Among 12 crystals of space group I-42d, we looked for one with a maximum zone-centre phonon frequency without LO shift of 632.29 cm⁻¹, within 20.00 cm⁻¹. The maximum zone-centre phonon frequency without LO shift was calculated with MACE-MPA-0 in MACE, candidate by candidate. We started from earlier results. The table gives the bulk modulus for each candidate.

| candidate | bulk modulus (GPa) |
|---|---|
| GaAgSe2 | 46.22 |
| TiCdN2 | 140.87 |
| MgSnN2 | 140.85 |
| SiSe2 | 22.94 |
| BePbN2 | 156.09 |
| Al2TeC | 83.38 |
| B2SeC | 201.71 |
| Al2CO | 155.08 |
| MgTiN2 | 145.22 |
| CuSnP2 | 62.23 |
| InSn3 | 39.20 |
| CdGeP2 | 66.47 |

We relied on a trend seen in crystals of space group I-42d. Where the bulk modulus was higher, the maximum zone-centre phonon frequency without LO shift was mostly higher too. The next candidate was picked on that basis.

First came InSn3. Its maximum zone-centre phonon frequency without LO shift was 124.73 cm⁻¹. Below the target. A crystal with a higher bulk modulus was needed. We took Al2CO (155.08 GPa), which gave 815.13 cm⁻¹. Fitting a straight line to the last two results gave a bulk modulus of about 124.39 GPa. The next run was on MgSnN2, with 140.85 GPa. The value was 599.48 cm⁻¹. The linear estimate gave a bulk modulus of about 143.02 GPa. TiCdN2, at 140.87 GPa, was the nearest candidate left. Its result was 747.09 cm⁻¹. The target window for bulk modulus was set at 140.85 GPa to 140.87 GPa. It followed from the earlier results and the rule that guided the search. No candidate left untried had a bulk modulus inside it. The nearest value was MgSnN2's, 599.48 cm⁻¹. The search ended there.